### Locating a prescribed density among crystals of space group P2/m

The aim of this search is to find which of 10 crystals of space group P2/m has a density of 7.22 g/cm³, within 0.20 g/cm³. The density is calculated for one candidate at a time with PBE in VASP.

For all candidates the mean atomic mass is available in advance. The values are as follows.

```
candidate   mean atomic mass (u)
Sc4S3O3                    32.40
Si3Ge                      39.22
Sc4Te3O3                   61.06
Sc4Se3O3                   46.47
Hf2TiMoO8                  52.40
Li5PCl2                    17.07
Ti2CoRuSi8                 40.03
YSc2InN4                   43.71
Pt3RhO8                    68.01
Ni4HCl                     45.21
```

For crystals of space group P2/m, a higher mean atomic mass has mostly been accompanied by a higher density in earlier results. This relation is used to direct the search.

The search started from YSc2InN4, for which the calculated density is 5.70 g/cm³. Since the value falls short of the target, the next candidate was chosen with a higher mean atomic mass. This is Hf2TiMoO8, at 52.40 u, and the result was 7.28 g/cm³. This crystal meets the requirement, and the search is accordingly closed.